Which of 12 crystals that contain selenium reaches a density of 5.27 g/cm³? A deviation of up to 0.07 g/cm³ is accepted. The candidates are calculated one after the other, using PET-OMat-S+D3(BJ) in UPET.

For each candidate, the mean atomic mass is already known. It is given below.

| candidate | structure | mean atomic mass (u) |
|---|---|---|
| AlSe | P-6m2 | 52.98 |
| ZnCd5SeS5 | Cm | 72.23 |
| Ga2SeS | P-3m1 | 62.62 |
| BeCdSe2 | P-4m2 | 69.84 |
| ScInTeSe2 | R3m | 89.06 |
| Zr2HfSe2S4 | Cm | 71.90 |
| Sb8Te3Se9 | Pm | 103.38 |
| Sb2TeSe2 | C2/m | 105.81 |
| TiSn3SeS7 | Cm | 58.95 |
| Cd4TeSe3 | P-43m | 101.77 |
| As2Se3 | Pnma | 77.35 |
| TaCu3Se3S | R3m | 80.07 |

Among crystals that contain selenium, a higher mean atomic mass mostly goes with a higher density. Earlier results show this. The search uses it as a guide.

1. Cd4TeSe3 is calculated first. It gives 5.60 g/cm³.
2. The last result is too high. A crystal with a lower mean atomic mass is next. This is ScInTeSe2, with a mean atomic mass of 89.06 u. It gives 5.72 g/cm³.
3. The step to ScInTeSe2 went the wrong way. The mean atomic mass is therefore not the only factor. Since the value is too high, TaCu3Se3S follows. Its mean atomic mass of 80.07 u is lower. The calculation gives 6.31 g/cm³.
4. TaCu3Se3S did not bring the result closer. The mean atomic mass is only a rough guide. Since the value is too high, TiSn3SeS7 follows. Its mean atomic mass of 58.95 u is lower. The calculation gives 4.45 g/cm³.
5. The last two results define a straight line. It reaches the target near a mean atomic mass of 68.26 u. BeCdSe2 is the nearest candidate left, at 69.84 u. It gives 5.26 g/cm³.

BeCdSe2 meets the target with 5.26 g/cm³. The search took five runs.